For ZrHf4N5 (I4/mmm), the biaxial strain in the (001) plane is changed until the volume per atom is 11.56 Å³, within 0.04 Å³. All runs are done with LDA in VASP 6.6.1. Only the values -2, -1, 0, +1 and +2 % can be sampled in the calculations.

The search begins at -2 %, which gives 10.85 Å³.
The value is too low at this point. We moved to -1 %, since stretching a crystal usually gives it more volume. The new value is 11.03 Å³.
The last two runs, joined by a straight line, point to about +1.9 %. At +2 %, the nearest available setting, the result is 11.57 Å³.
This result lies close enough to the target of 11.56 Å³. The search stops after three runs.